## Adjusting the share of N replaced by C until Zr3HfN4 (Cmmm) has the required lattice parameter a

I looked for the share of N replaced by C at which the lattice parameter a of Zr3HfN4 (Cmmm) hits 6.567 Å (tolerance 0.009 Å), using PET-MAD-S 1.6 in UPET. Runs are only available at 0, 25, 50, 75 and 100 %.

At 25 % the result is 6.531 Å. Too low. With one point the direction is unclear, so a second run at 75 % gives 6.610 Å.

A straight line through the last two runs reaches the target at about 48 %. The nearest available setting is 50 %, which gives 6.564 Å. This is within the tolerance, and the search is done.